Using PBEsol in VASP, I went through 10 crystals of space group Fmmm one at a time to find one with a density of 19.963 g/cm³, allowing 0.300 g/cm³.

The table below gives the known mean atomic mass of each candidate.

```
candidate      mean atomic mass (u)
MnHg2Pb2                      174.1
ZrMoSi                         71.8
Cs2AgAuO2                     100.4
MnHg2Ge2                      120.3
ReW2                          184.6
CoPtB                          88.3
MnHg2Sn2                      138.7
GaInTeSe                       97.8
Mn4Al8Co2CuAu                  50.9
Nb3Al7Ni2                      48.7
```

For crystals of space group Fmmm, a higher mean atomic mass had mostly gone with a higher density in earlier results. I chose candidates with that in mind.

1. My first pick was GaInTeSe, with a result of 6.065 g/cm³.
2. Since the value was too low, I went for ReW2, with a higher mean atomic mass of 184.6 u. It came out at 19.964 g/cm³.

That was it: ReW2 came out at 19.964 g/cm³, meeting the target of 19.963 g/cm³. The search took two runs.